The aim is to find, among 12 crystals that contain tantalum, one with a formation energy of -0.64 eV/atom, within 0.04 eV/atom. We calculate the formation energy for one candidate at a time with PBEsol in the unnamed plane-wave code. For each candidate, the mean atomic mass is already available:

<table>
<tr><th>candidate</th><th>structure</th><th>mean atomic mass (u)</th></tr>
<tr><td>TaGaCu4O8</td><td>I-4m2</td><td>45.20</td></tr>
<tr><td>Ta4Al3</td><td>P6/mmm</td><td>114.96</td></tr>
<tr><td>TaRe2</td><td>CdI2 type</td><td>184.46</td></tr>
<tr><td>TaMoC2</td><td>R-3m</td><td>75.23</td></tr>
<tr><td>Ta3WSi2</td><td>Fmm2</td><td>130.48</td></tr>
<tr><td>Ta5Cr2WN8</td><td>C2/m</td><td>81.54</td></tr>
<tr><td>TaNbSi</td><td>Fmmm</td><td>100.65</td></tr>
<tr><td>TaWSi2Ge2</td><td>P4mm</td><td>94.37</td></tr>
<tr><td>YTaSi2O8</td><td>I-4m2</td><td>37.83</td></tr>
<tr><td>Ta6RhIr</td><td>Pm-3</td><td>172.60</td></tr>
<tr><td>TaWSi4</td><td>P4/mmm</td><td>79.52</td></tr>
<tr><td>TaSbS2</td><td>P-6m2</td><td>91.71</td></tr>
</table>

Earlier results for crystals that contain tantalum show that those with a higher mean atomic mass mostly have a higher formation energy. This helps decide which candidate to try next.

Starting with TaRe2, we get -0.04 eV/atom.

Too high. We move to a lower mean atomic mass and try Ta3WSi2 (130.48 u), which gives -0.49 eV/atom.

A linear estimate from the last two results points to a mean atomic mass of about 112.49 u. The closest remaining candidate is Ta4Al3, at 114.96 u, and it gives -0.19 eV/atom.

The rule of thumb fails for Ta4Al3, whose result is further from the target. So the mean atomic mass alone isn't enough, and the search continues. Since that is too high, we pick TaSbS2, whose mean atomic mass is lower at 91.71 u. Its result is -0.84 eV/atom.

From the last two results, a straight line suggests a mean atomic mass of roughly 98.86 u. We try TaNbSi (100.65 u), the nearest remaining, and get -0.62 eV/atom.

That matches the target of -0.64 eV/atom, so the search ends here.